# Search for the biaxial strain in the (001) plane that gives Ge3SnO8 (Pmmm) the wanted strain normal to the plane

Here the question is at what biaxial strain in the (001) plane the strain normal to the plane of Ge3SnO8 (Pmmm) comes to 0.64 % within 0.09 %, and it is answered by PET-MAD-S 1.6 calculations run in UPET 0.3.1. Only the settings -3, -1.5, +1.5 and +3 % were accessible in the calculations.

Starting at −3 %, the calculation yields 0.90 %. It is known that a crystal that is stretched in a plane usually gets thinner across it. With the current value too high, +1.5 % is chosen next and yields −0.41 %. A linear estimate from the last two points puts the target near −2.1 %, so the next run is at −1.5 %, the closest available setting. It yields 0.44 %. Between the adjacent settings −3 % and −1.5 % the results enclose 0.64 % without either lying within the tolerance. A linear estimate between them gives about −2.2 %. The closest of the computed results is 0.44 %, obtained for −1.5 %.

Below, the complete set of runs described in this section is given in the sequence in which they were made.

\begin{tabular}{lr}
\hline
strain (\%) & normal strain (\%) \\
\hline
-3 & 0.90 \\
1.5 & -0.41 \\
-1.5 & 0.44 \\
\hline
\end{tabular}